The task is to find the share of Sc replaced by In at which the mean nearest-neighbour distance of ScN (rock salt) reaches 2.2594 Å, within 0.0050 Å. Calculations with PBEsol in the unnamed code answer it. Settings are fixed in advance. They are 0, 25, 50, 75 and 100 %, and runs are possible at these only.

The search starts at 75 %. The result is 2.3051 Å. That is too high. The direction is not yet known. A second run goes at 50 %. It gives 2.2744 Å. Right direction, too small a step. The search continues at 25 %. It gives 2.2592 Å. This is within the tolerance. The search ends.